**Crystals of four elements: selection by effective hole mass**

Which of 9 crystals of four elements has an effective hole mass of 1.948 mₑ, within 0.050 mₑ? To answer this, the effective hole mass is calculated for one candidate at a time with LDA in SIESTA 5.4.2. The crystal structures were relaxed beforehand with HSE06. The following table lists the minimum direct gap of each candidate, known from earlier calculations.

```
candidate,minimum direct gap (eV)
RbGaSbH (P3m1),0.54
MgSnAsP (I2_12_12_1),0.82
MgAlNO (Pmc2_1),3.31
AlCdNO (Pmc2_1),1.55
MgSnSbP (I2_12_12_1),0.37
Li2AlGaSe4 (I-4),2.49
AlHgNO (Pmma),2.29
ScHfTaO6 (P4_2nm),3.34
Zn2Cd2SeS3 (R3m),1.10
```

Guided by earlier results for crystals of four elements, in which a larger minimum direct gap mostly came with a larger effective hole mass, the search picks its candidates accordingly.

As a starting point, MgSnSbP is calculated, giving an effective hole mass of 0.130 mₑ. Since the result falls short of the target, the next candidate is ScHfTaO6, with a larger minimum direct gap of 3.34 eV. Its result is 1.971 mₑ. Since its value falls within the tolerance, this crystal is the one sought.